The question is at which biaxial strain in its plane the mean nearest-neighbour distance of ScSbTeSeS (single layer) reaches 2.6982 Å, within 0.0010 Å. We answer it with PBE calculations in VASP. No settings other than -1, 0, +1 and +2 % can be used for a run.

The first run, at 0 %, gives 2.7070 Å.

Known from physics: stretching a crystal usually moves its atoms apart. With the current value too high, the search moves to -1 % and obtains 2.6985 Å.

That is close enough to the target, and no further run is needed.